Target: an exciton binding energy of 0.5 eV ± 0.1 eV, sought among 9 crystals that contain sodium. Each candidate is a separate G0W0+BSE calculation in VASP. The crystal structures had been relaxed beforehand with HSE06, not with the method used for these calculations. The candidates and their refractive indices at 589 nm with excitons, as obtained in earlier calculations, are as follows:

```
candidate,"refractive index at 589 nm, with excitons"
NaLiCO3 (P6_3/mmc),1.54
NaLi3C2O6 (P-3m1),1.57
Na2InH4BrO4 (P4/nmm),1.67
Na3LiC2O6 (P-6m2),1.52
NaTaO3 (R3c),2.35
Na2InH4ClO4 (P4/nmm),1.61
Na2BH4ClO4 (P4/nmm),1.55
NaNbO3 (cubic perovskite),2.44
Na4InBH8Cl2O8 (P-4m2),1.58
```

Earlier results for crystals that contain sodium show that those with a higher refractive index at 589 nm with excitons mostly have a smaller exciton binding energy, and this guided the choice of candidates.

First candidate: Na2InH4BrO4, 1.2 eV. To bring the value down, a candidate with a higher refractive index at 589 nm with excitons is needed. NaTaO3, whose refractive index at 589 nm with excitons is 2.35, gives 0.5 eV. The result lies within the tolerance, which makes this the crystal being looked for.